Screening point defects in crystals that contain nitrogen for a target change in volume per atom

This search looks for a change in volume per atom of 4.53 %, within 0.20 %, among 10 point defects in crystals that contain nitrogen. Each candidate is calculated in turn, using PET-MAD-S 1.6 in UPET.

Earlier calculations give the distance to the site's neighbours of every candidate. The values are listed below.

| candidate | crystal structure | defect | mean distance to neighbours (Å) |
|---|---|---|---|
| TiNbCN | R3m | 25% Cl | 2.422 |
| Ti2Nb2CN3 | I4/mmm | W-doped, cell of 32 atoms | 2.150 |
| TiMo3CN3 | P3m1 | 16.7% F | 2.310 |
| Ga3AsPN | P3m1 | Te-doped, cell of 24 atoms | 2.604 |
| Ta2AlMoN2 | P4mm | S-doped, cell of 24 atoms | 2.366 |
| HfTi4N5 | R-3m | 5% S | 2.379 |
| Ta2NbN3 | P-6 | W-doped, cell of 36 atoms | 2.002 |
| TiMoN | I4_1md | 25% Bi | 2.692 |
| Hf3NbN4 | Pm-3m | 8.33% Zr | 2.289 |
| HfTiVN3 | P-3m1 | 25% Zr | 2.259 |

In earlier results for point defects in crystals that contain nitrogen, the distance to the site's neighbours and the change in volume per atom mostly rise together. A larger distance to the site's neighbours points to a larger change in volume per atom. This guides the search.

We start with TiMo3CN3 with 16.7% F. It gives 0.38 %. This falls short. The next candidate, Te-doped Ga3AsPN, has a larger distance to the site's neighbours of 2.604 Å. Its result is 4.45 %. This crystal meets the target of 4.53 %. The search ends here.